Tuning the electron affinity of SiC (zinc blende) by thickness of a hydrogen-capped film with (110) faces

At which thickness of a hydrogen-capped film with (110) faces does the electron affinity of SiC (zinc blende) come to 2.8 eV, within 0.1 eV? Calculations with PBEsol in Quantum ESPRESSO are used to answer this. All structures had previously been relaxed with PBE. Only the following settings can be computed: 6.2, 10.8, 15.5 and 20.1 Å.

The first run, at 10.8 Å, gives 3.4 eV. The value is too high. A single run gives no direction, so a second run follows at 6.2 Å, giving 2.8 eV. The result lies close enough to the target of 2.8 eV, so no further run is needed.